Which of 11 crystals that contain oxygen has a volume per atom of 10.369 Å³, within 0.200 Å³? I calculate the volume per atom candidate by candidate with PBE in the unnamed code.

The mean atomic mass is already known for each candidate:

| candidate | structure | mean atomic mass (u) |
|---|---|---|
| CeSnO4 | I4_1/amd | 54 |
| YTiAl2O6 | Imm2 | 29 |
| SnO2 | rutile | 50 |
| InAgO2 | R-3m | 64 |
| AlInO3 | I4/mcm | 38 |
| ZrTi3O8 | C222 | 30 |
| AgSbO3 | Fd-3m | 56 |
| LiAg3O2 | Ibam | 60 |
| MgNiPd2O4 | C2/m | 45 |
| Mg4Zn2CdO7 | C2/m | 32 |
| ZrTi3O8 | P2/m | 30 |

I guide the choice by a trend seen in earlier results for crystals that contain oxygen: those with a higher mean atomic mass mostly have a larger volume per atom.

For the first candidate, LiAg3O2, the result is 14.517 Å³.

With the result above the target, I go to a lower mean atomic mass and calculate Mg4Zn2CdO7 (32 u). It gives 10.426 Å³.

At 10.426 Å³, Mg4Zn2CdO7 meets the target of 10.369 Å³. I needed two runs.